### Finding the biaxial strain in the (0001) plane that gives TaNbN2 (P-6m2) a chosen mean nearest-neighbour distance

The question here is which biaxial strain in the (0001) plane sets the mean nearest-neighbour distance of TaNbN2 (P-6m2) to 2.196 Å, within 0.002 Å, and we answer it with PBE calculations in CP2K 2026.2. Calculations are possible at -1.5, 0, +1.5 and +3 % and at no intermediate or further settings.

At 0 %, the first run yields 2.208 Å. So far the result is too high, and stretching a crystal usually moves its atoms apart. The search therefore continues with −1.5 % and obtains 2.195 Å.

This is close enough to the target of 2.196 Å, which ends the search after two runs. An interpolation between the runs places exactly 2.196 Å at about −1.38 %.